We want to find, among 9 films that contain arsenic, one with an electron affinity of 3.6 eV, give or take 0.1 eV. Candidates are calculated one after another with WC in SIESTA. For the structures, we used geometries relaxed with r2SCAN. Earlier calculations give the following band gaps for the candidates.

| candidate | crystal structure | film | band gap (eV) |
|---|---|---|---|
| In3As2P(100) | Imm2 | 6.4 Å | 0.556 |
| Ga5As3P2(100) | Imm2 | 7.9 Å | 1.114 |
| In3SbAsP(010) | Cm | 6.6 Å | 0.464 |
| In2AsP(11-20) | R3m | 6.3 Å | 0.577 |
| SrCuAs(11-20) | P6_3/mmc | 4.2 Å | 1.164 |
| In5Sb2AsP2(11-20) | R3m | 8.7 Å | 0.961 |
| GaAs(001) | Pa-3 | 10.4 Å | 0.671 |
| Ga2In3As5(11-20) | R3m | 6.3 Å | 0.468 |
| AlGa2As3(11-20) | P3m1 | 6.0 Å | 0.318 |

The choice is guided by earlier results for films that contain arsenic, in which candidates with a larger band gap mostly have a smaller electron affinity.

A first calculation, for In3As2P(100), yields an electron affinity of 4.4 eV.

Too high, then, so we look for a larger band gap and pick Ga5As3P2(100) (1.114 eV). The result is 3.9 eV.

Since the value is too high, a crystal with a larger band gap comes next. That is SrCuAs(11-20), at 1.164 eV, and it yields 2.0 eV.

Outcome: no match. The band gap being sought should lie between 1.114 eV and 1.164 eV, judging by the results and the rule behind the search, yet no untried candidate has a band gap in that interval. The best we managed was 3.9 eV, for Ga5As3P2(100).